**Search for the strain along [100] under uniaxial stress that gives Li5AgSO2 (P4/mmm) the wanted transverse strain**

For Li5AgSO2 (P4/mmm), the strain along [100] under uniaxial stress was sought at which the calculated transverse strain equals 0.24 % within 0.02 %. All runs used PBEsol in VASP. Runs are restricted to -1.5, -0.75, +0.75 and +1.5 %.

Starting at +0.75 %, the calculation yields -0.12 %.

The value obtained so far is too low. Since a crystal that is stretched in one direction usually shrinks across it, the next run uses -0.75 %, which gives 0.12 %.

A linear estimate from the last two points puts the target near -1.50 %, so the next run is at -1.5 %, the closest available setting. It yields 0.25 %.

That is close enough to 0.24 %, and the search concludes after three runs.